We want the volume per atom of Zn5TeSe2S2 (I-4m2) to come to 22.550 Å³, within 0.010 Å³, by changing the strain along [001] under uniaxial stress. Calculations with PET-MAD-S 1.6 in UPET show when it does. The choice is limited to 0, +1, +2 and +3 %, the only settings at which runs can be made.

A first run at 0 % gives 22.479 Å³. The value is too low. Since stretching a crystal usually gives it more volume, the next setting to try is +1 %, which gives 22.555 Å³. That is close enough to 22.550 Å³, so we stop. An interpolation between the runs puts exactly 22.550 Å³ at about +0.93 %.